At which strain along [010] under uniaxial stress does the density of HfTiO4 (C2/m) come to 6.16 g/cm³, within 0.01 g/cm³? Calculations with SevenNet-0, run in SevenNet 0.13.0, are used to settle this. No runs can be made between the listed settings, which are -1.5, 0, +1.5 and +3 %.

At 0 %, the starting point, the result is 6.19 g/cm³. It is known that stretching a crystal usually lowers its density. With the value so far too high, the workflow continues on the side this indicates and calculates +1.5 %, which yields 6.16 g/cm³. This result lies within the tolerance around the target of 6.16 g/cm³, so the search stops here after two runs.